## Searching crystals that contain carbon for a given effective hole mass

Among 13 crystals that contain carbon, we are looking for one with an effective hole mass of 0.699 mₑ, within 0.100 mₑ. We compute the effective hole mass for one crystal after another, using r2SCAN in GPAW.

The table below lists the band gap for each candidate, taken from earlier calculations.

| candidate | structure | band gap (eV) |
|---|---|---|
| GeC3O8 | C2 | 5.109 |
| Si7SnC8 | Pm | 1.918 |
| Si3CO8 | P3 | 6.392 |
| Ge7C5 | R3 | 0.688 |
| Sr2CaMgC4O12 | Pm | 5.231 |
| Cs2PtC2 | P-3m1 | 1.365 |
| Si4SnC5 | Imm2 | 1.234 |
| GePbC2 | P-4m2 | 0.564 |
| MgAl2C2 | P-3m1 | 2.132 |
| ZrSi2C3 | P3m1 | 0.352 |
| Ba2Li2CS | P-6m2 | 0.693 |
| Si3SnC2 | P321 | 1.154 |
| Lu2H2C | I-4m2 | 0.748 |

To choose the next candidate, we lean on earlier results for crystals that contain carbon, which show that those with a larger band gap mostly have a larger effective hole mass.

Starting with GeC3O8, the effective hole mass is 2.081 mₑ. Too high. Si7SnC8, whose band gap is 1.918 eV, is smaller in band gap and gives 0.647 mₑ. This result is close enough to 0.699 mₑ, which makes it the crystal we were after.